# On the pressure required for a prescribed band gap of CaSn2PbO6 (Pmm2)

For CaSn2PbO6 (Pmm2), the pressure is sought that yields a band gap of 3.382 eV, with a tolerance of 0.040 eV. Answers are obtained from HSE06@PBE calculations carried out with GPAW. Structural relaxation preceded the present calculations and was carried out with r2SCAN. The set of settings at which runs were possible comprises 0, 3, 6 and 12 GPa and no others.

We begin at 0 GPa, which gives 3.121 eV. A result that is too low at the outermost setting leaves only one direction open. The subsequent run therefore used 3 GPa, for which the value was 3.366 eV. With this result inside the tolerance, the search is complete after two runs in total.